We sought the strain along [001] under uniaxial stress at which the mean nearest-neighbour distance of GaCuW2O8 (P2) reaches 1.8744 Å, within 0.0006 Å. The mean nearest-neighbour distance was calculated with PET-MAD-S 1.6 in UPET 0.3.1. Only -3.6, -2.4, -1.2 and 0 % are available as settings for the runs.

The run at 0 % gives 1.8776 Å.

The current result is too high. Because stretching a crystal usually moves its atoms apart, the search moved to -1.2 %, which gave 1.8744 Å. The target was 1.8744 Å, and this result is within the tolerance. The search ended after two runs.